A crystal with a chosen mean nearest-neighbour distance from among crystals that contain lithium

Using UPET with PET-MAD-S 1.6, we calculate the mean nearest-neighbour distance of 12 crystals that contain lithium, one at a time, until one reaches 2.79 Å within 0.04 Å.

The table below gives the known mean atomic mass of every candidate.

```json
[
  {"candidate": "Li3Ag2F5", "structure": "Immm", "mean atomic mass (u)": 33},
  {"candidate": "Li2HgSn", "structure": "F-43m", "mean atomic mass (u)": 83},
  {"candidate": "LiZn5", "structure": "P-62m", "mean atomic mass (u)": 56},
  {"candidate": "SrLi2Ta2S7", "structure": "I4/mmm", "mean atomic mass (u)": 57},
  {"candidate": "Li6MgBr8", "structure": "Fm-3m", "mean atomic mass (u)": 47},
  {"candidate": "Li2AlInSe4", "structure": "I-4", "mean atomic mass (u)": 59},
  {"candidate": "Li3Al2Bi2", "structure": "C2/m", "mean atomic mass (u)": 70},
  {"candidate": "LiMg", "structure": "R-3m", "mean atomic mass (u)": 16},
  {"candidate": "LiF", "structure": "wurtzite", "mean atomic mass (u)": 13},
  {"candidate": "KLi2InF6", "structure": "Fm-3m", "mean atomic mass (u)": 28},
  {"candidate": "LiAg2Sn", "structure": "Heusler", "mean atomic mass (u)": 85},
  {"candidate": "Li2ICl", "structure": "P3m1", "mean atomic mass (u)": 44}
]
```

Among crystals that contain lithium, a higher mean atomic mass has mostly gone with a larger mean nearest-neighbour distance in earlier results. We use this to pick candidates.

1. LiF comes first, and its mean nearest-neighbour distance is 1.86 Å.
2. The result is below the target. Next is Li3Al2Bi2, with a higher mean atomic mass of 70 u, giving 2.81 Å.

This crystal fits the search, and no further candidates need to be checked.